For Y2ScInN4 (C2/m), the strain along [001] under uniaxial stress is to be found at which the minimum direct gap equals 3.53 eV within 0.01 eV. To this end, a series of calculations is performed in the unnamed plane-wave code with r2SCAN0. The crystal structures used in these calculations had previously been relaxed with PBEsol. Runs were possible at -2.4, -1.2, 0, +1.2 and +2.4 % only, and the discussion below is confined to these settings.

As a starting point, the calculation at 0 % gives 3.42 eV.
This value is below the target, and a single run does not reveal in which direction the setting should change. A second calculation is therefore made at -1.2 %, giving 3.38 eV.
From the last two runs, a linear estimate gives about +3.3 %. Of the available settings, +2.4 % lies closest, and it yields 3.54 eV.
This lies within the tolerance, and the search therefore ends after three runs.